Problem: which of 13 crystals of three elements has an effective electron mass of 0.460 mₑ, to within 0.020 mₑ? We calculate the effective electron mass with GLLB-SC in GPAW, one candidate at a time. Keep in mind that the geometries come from an r2SCAN+rVV10 relaxation carried out beforehand. Earlier calculations give the band gap of each candidate, as listed in the table below.

| candidate | band gap (eV) |
|---|---|
| Ge7SnSe8 (Cm) | 1.5 |
| GeICl (Pnma) | 3.9 |
| Ge2TeSe (P2_1/m) | 1.0 |
| Pb2SeS (P4mm) | 0.8 |
| MgSnS2 (P4/nmm) | 1.4 |
| Ge3PbSe4 (Pm) | 1.3 |
| Ge2SeS (P2_1/c) | 1.7 |
| IrTe6Br3 (R-3c) | 1.7 |
| Ga2BN3 (Amm2) | 4.2 |
| Sn4Se3S (Pm) | 1.1 |
| Ga2SeS (P-6m2) | 2.1 |
| AlB2N3 (Cm) | 4.4 |
| Al3B4N7 (Cm) | 5.4 |

Earlier results for crystals of three elements show that those with a larger band gap mostly have a larger effective electron mass. We use this to decide which candidate to try next.

The first calculation, for Ga2SeS, gives 0.212 mₑ. As the value falls short of the target, the next candidate is chosen with a larger band gap. This is GeICl (3.9 eV), which yields 0.459 mₑ. The search ends here, since this is the crystal we wanted.